We seek, among 9 crystals of space group Pbam, a crystal with a maximum zone-centre phonon frequency without LO shift of 377.0 cm⁻¹. A deviation of 10.0 cm⁻¹ is accepted. Each candidate is calculated separately with PBEsol, using VASP 6.6.1. Earlier calculations give the volume per atom for every candidate. The following table lists them.

\begin{tabular}{lr}
\hline
candidate & volume per atom (Å³) \\
\hline
RbTe & 37.9 \\
Ba2PbO4 & 17.5 \\
Cs2HgSe2 & 39.9 \\
Zn2SiO4 & 9.2 \\
Cs2HgTe2 & 46.9 \\
Ta2S5 & 25.5 \\
Cs2HgS2 & 36.2 \\
Ca2PbO4 & 13.7 \\
Sr2PbO4 & 15.5 \\
\hline
\end{tabular}

The choice is guided by a trend. For crystals of space group Pbam, those with a larger volume per atom mostly show a lower maximum zone-centre phonon frequency without LO shift.

We begin with Sr2PbO4. The result is 513.4 cm⁻¹. The value is too high. A larger volume per atom is called for, so Ta2S5 comes next (25.5 Å³). The result is 489.3 cm⁻¹. Too high. We move to a larger volume per atom and select RbTe, with 37.9 Å³. There the value is 157.0 cm⁻¹. Too low. We move to a smaller volume per atom and select Cs2HgS2, with 36.2 Å³. There the value is 371.8 cm⁻¹. This crystal meets the requirement, and the search ends.